For WMoO6 (P2_1/m), I look for the biaxial strain in the (001) plane that brings the mean nearest-neighbour distance to 1.8237 Å, with a tolerance of 0.0006 Å. Each run is a PBE calculation in VASP. The settings at which I am able to carry out runs are 0, +1, +2 and +3 %.

My first run is at 0 %. The result is 1.8219 Å. My result is too low at this point. Since stretching a crystal usually moves its atoms apart, the next setting should be +2 %. It gives 1.8278 Å. From the last two runs, a straight line suggests about +0.6 %. I take +1 %, the nearest available setting, which gives 1.8251 Å. I have to stop here without a setting that works. The target, 1.8237 Å, falls between the results for 0 % and +1 %, and these are adjacent settings. The nearer result belongs to +1 % (1.8251 Å). Linear interpolation gives about +0.6 % for the target.